Which strain along [010] under uniaxial stress yields a uniaxial stress of 1.25 GPa (within 0.20 GPa) for Al3As2P (Imm2)? We answer with LDA calculations in CP2K. Only -2, -1, +1 and +2 % are available as settings for the runs.

At -1 %, the first calculation yields -1.21 GPa.

The current result is too low. We use the fact that more stretching needs more tensile stress and choose +1 % as the next setting. This run gives 1.16 GPa.

This matches the target 1.25 GPa within the tolerance, so no further run is needed. The search uses two runs.